### Screening crystals of space group C2 that contain selenium for a target minimum direct gap

One candidate at a time, PBE calculations in CP2K 2026.2 give the minimum direct gap of 11 crystals of space group C2 that contain selenium, until one reaches 0.831 eV within 0.050 eV. The crystal structures were relaxed beforehand with a different method, PBEsol. Already known for every candidate is the mean atomic mass, listed here:

```
candidate    mean atomic mass (u)
LiAgP2Se6                   65.06
ZnIn4CdSe8                  90.63
Zn2Al3InSe8                 68.45
Al3InCd2Se8                 75.17
Ga2CdSe2S2                  67.70
Al3InHg2Se8                 87.77
ZnCdBi4Se8                 117.53
MgGa2Se2S2                  55.12
ZnGa4CdSe8                  77.75
ZnGa2Se2S2                  60.98
Sc4ZnCdSe8                  70.67
```

Among crystals of space group C2 that contain selenium, a higher mean atomic mass mostly goes with a smaller minimum direct gap, according to earlier results. This guides the choice of candidates. For Ga2CdSe2S2, the first candidate, the result is 1.750 eV. To lower the result, the search moves to a higher mean atomic mass, choosing ZnIn4CdSe8 (90.63 u). Its result is 0.855 eV. The value meets the target 0.831 eV within the tolerance, so this crystal is the result of the search.